Exercise: at which thickness of a hydrogen-capped film with (110) faces does the band gap of SiGe (zinc blende) reach 2.872 eV, within 0.060 eV? We answer this with HSE06 calculations in VASP 6.6.1. Before the calculations, each structure was relaxed using PBE. Consider only 4, 6, 7.9 and 9.9 Å, since runs at any other setting are not possible here.

The run at 7.9 Å returns 1.924 eV.

The value is below the target, and a single point gives no direction. We therefore try 9.9 Å, which gives 1.756 eV.

Wrong direction. We try 4 Å instead, which gives 2.901 eV.

The result is within the tolerance of the target value, so no further run is needed. The search took three runs.